### Selecting from crystals that contain boron by density

Among 14 crystals that contain boron, we seek a density of 2.195 g/cm³, allowing a deviation of 0.300 g/cm³. Calculations with LDA in GPAW 26.7.0 proceed one candidate at a time.

We know the mean atomic mass of all candidates in advance, as the table below shows.

```
candidate         mean atomic mass (u)
ZrNbB4 (P6/mmm)                     38
B4PN3 (Imm2)                        15
AlBAsN (P-6m2)                      32
ScB2C2 (P4/mbm)                     18
Al2BP3 (I-4m2)                      26
CoB (NiAs type)                     35
GaB3As4 (P-43m)                     50
Ta3SiB2 (P-3m1)                     99
BSbP2 (P-4m2)                       49
LaRu3B2 (P6/mmm)                    77
B4As3P (Cm)                         37
LuCo3B2 (P6/mmm)                    62
BP (P-6m2)                          21
BP (zinc blende)                    21
```

Within crystals that contain boron, a crystal with a higher mean atomic mass mostly also has a higher density, according to earlier results. The choice of the next candidate rests on this.

We take CoB first and obtain a density of 7.439 g/cm³. We are above the target and move to B4PN3, whose mean atomic mass of 15 u is lower. This gives 2.361 g/cm³. This crystal matches the target 2.195 g/cm³ and ends the search after two runs.